**Adjusting strain along [010] under uniaxial stress to reach a set band gap for InCl (Cmcm)**

This report covers a search for the strain along [010] under uniaxial stress that gives InCl (Cmcm) a band gap of 0.730 eV within 0.004 eV, based on LDA calculations in Elk. Structures used here come from an earlier relaxation with PBEsol. Only -2.4, -1.2, 0, +1.2 and +2.4 % are available as settings for the runs.

Run 1 at 0 %: 0.766 eV.
Too high. With one point the trend is unknown, so -1.2 % is tried next, giving 0.745 eV.
By a linear estimate the target lies at about -2.1 %. The nearest setting, -2.4 %, is run next and gives 0.730 eV.
This agrees with the target within tolerance, which ends the search.